Which pressure gives Zn2PH (P-6m2) a volume per atom of 14.862 Å³, within 0.050 Å³? Calculations with r2SCAN in GPAW will tell us. The runs available to us cover 0, 2, 4 and 6 GPa, and nothing in between.

We start at 4 GPa and get 15.165 Å³. We are too high at this point. The physics helps here: pressure lowers the volume per atom. So we move to 6 GPa, and that gives 14.854 Å³. Here the result is inside the tolerance, and the search is done after two runs.